Target: an energy above the undeformed crystal of 2.9 meV/atom for HfO2 (fluorite), within 0.2 meV/atom. Setting: shear strain ε_xy. Method: LDA in the unnamed code. Runs can be done only at +0.57, +0.86, +1.14, +1.43, +1.71 and +2 %, and at no other settings.

The search opens with a run at +0.86 %. The result is 0.6 meV/atom. So far the result is too low, and the energy rises as the crystal is deformed further. That points to +1.14 %, and the run there gives 1.2 meV/atom. Right direction, but still short of the target. The next run is further along, at +1.43 %, and gives 1.9 meV/atom. The last step went the right way but not far enough, so the next run goes further, to +2 %. It gives 3.9 meV/atom. The results at +1.43 % and +2 % bracket the target. A run at +1.71 %, between them, gives 2.8 meV/atom. That falls within tolerance, which finishes the search in five runs.